## Finding the right strain along [001] under uniaxial stress for the transverse strain of MnCo4Ni3 (P-4m2)

The transverse strain of MnCo4Ni3 (P-4m2) should come to 0.79 %, within 0.07 %. The question is which strain along [001] under uniaxial stress achieves this, and PBE calculations in Quantum ESPRESSO settle it. Runs were possible at a fixed set of values, namely -2, -1, +1 and +2 %.

A first run at +2 % returns -0.69 %. So far the value is too low. Physics tells us that a crystal that is stretched in one direction usually shrinks across it. That points the search toward +1 %. The run there gives -0.35 %. A straight line through the last two runs reaches the target at about -2.4 %. The nearest available setting is -2 %, which gives 0.80 %. This result is close enough to the target of 0.79 %. The search is over after three runs.